The question for this entry: which of 10 crystals of three elements has a band gap of 1.449 eV, within 0.080 eV? We calculate the band gap with PBE+U in Quantum ESPRESSO, one candidate at a time. The crystal structures were relaxed beforehand with PBEsol, not with the method used for these values.

We have the mean atomic mass for all candidates in hand. Here it is.

| candidate | structure | mean atomic mass (u) |
|---|---|---|
| CdTiO3 | R3c | 42 |
| Zr2GeO6 | C2 | 39 |
| Sr3TiO5 | I4/mcm | 43 |
| BaTiO3 | R3m | 47 |
| TaSbO5 | I4mm | 55 |
| AlCuSe2 | I-42d | 62 |
| TiSiO4 | Cmmm | 23 |
| MnCdTe2 | P3m1 | 106 |
| Cu4BrN | P-43m | 58 |
| MgZnO2 | P-4m2 | 30 |

Earlier results for crystals of three elements show that those with a higher mean atomic mass mostly have a smaller band gap. We use this to guide the choice among the candidates.

1. Our first calculation is for CdTiO3: 2.658 eV.
2. Too high. The next candidate is AlCuSe2, with a higher mean atomic mass of 62 u, and it gives 1.503 eV.

That is within the tolerance, so this is the crystal we were looking for.